The search covers 10 crystals that contain bismuth. Target: a mean nearest-neighbour distance of 2.53 Å, within 0.04 Å. Each run is one PET-OMat-S calculation in UPET for one candidate. Each candidate has a known mean atomic mass, as follows:

```
candidate,mean atomic mass (u)
TiBiO3 (R3m),61.0
AlFe2BiO6 (R3),44.4
Al8BiAs7 (Pmm2),59.3
PtBi4 (P4/nbm),206.2
CuBiS2 (P4/mmm),84.2
Ga4BiAs3 (Pmm2),89.1
ZnCdBi4 (F222),169.0
TiRu2BiO6 (R3),55.5
Ga5Bi2Sb3 (R3m),113.2
Bi2SbSe3 (P-3m1),129.4
```

Earlier results for crystals that contain bismuth give a useful rule. A higher mean atomic mass mostly comes with a larger mean nearest-neighbour distance. So the mean atomic mass guides the choice. First candidate: PtBi4. Result: 2.97 Å. The result is above the target. Next: a crystal with a lower mean atomic mass, namely Bi2SbSe3 (129.4 u). Result: 3.04 Å. The result for Bi2SbSe3 moved away from the target. This goes against the rule of thumb. So mean atomic mass is not all that counts. The search goes on. Since the result is too high, we choose a crystal with a lower mean atomic mass. This is Al8BiAs7, at 59.3 u. Its result is 2.50 Å. This crystal meets the target of 2.53 Å. The search ends after three runs.